Calculations with PBE in CP2K were used to establish the thickness of a film with (110) faces at which HgS (zinc blende) attained an electron affinity of 4.27 eV, with a tolerance of 0.05 eV. All crystal structures had been relaxed with PBEsol before these calculations. The grid of settings comprised 4.2, 8.3, 12.5 and 16.6 Å only.

The search began at 8.3 Å, where the value was 4.77 eV. The value was too high. To establish which way to proceed, a second run was carried out at 4.2 Å, with the result 4.25 eV. This was within the tolerance, and the search ended.